## Tuning ReTeS (R3m) to a set Fermi velocity through the biaxial strain in the (0001) plane

The Fermi velocity of ReTeS (R3m) depends on the biaxial strain in the (0001) plane. Which biaxial strain in the (0001) plane gives 3.07 ×10⁵ m/s, within 0.01 ×10⁵ m/s? PBE+D3(BJ) calculations in VASP are used to find out. Runs are available only at -1, 0, +1 and +2 %.

At 0 %, the first run gives 3.20 ×10⁵ m/s.

That is too high. One run does not show which way to go. A second run is made at +2 %. It gives 3.07 ×10⁵ m/s.

This meets the target of 3.07 ×10⁵ m/s. No further runs.